For In2CdSe4 (I-4), the share of Se replaced by S was sought at which the lattice parameter a equalled 5.8451 Å to within 0.0100 Å. All runs used r2SCAN in VASP 6.6.1. The available runs covered 0, 25, 50, 75 and 100 %, and nothing in between or beyond.

A first calculation at 0 % returned 5.9430 Å.

The initial setting was at one end of the range, and the result was too high. All remaining candidates lay on one side of it. The next run used 25 % and gave 5.8919 Å.

The last two runs, joined by a straight line, indicated about 48 %. At 50 %, the closest available, the result was 5.8471 Å.

The result met the target of 5.8451 Å within the tolerance, so no further runs were made.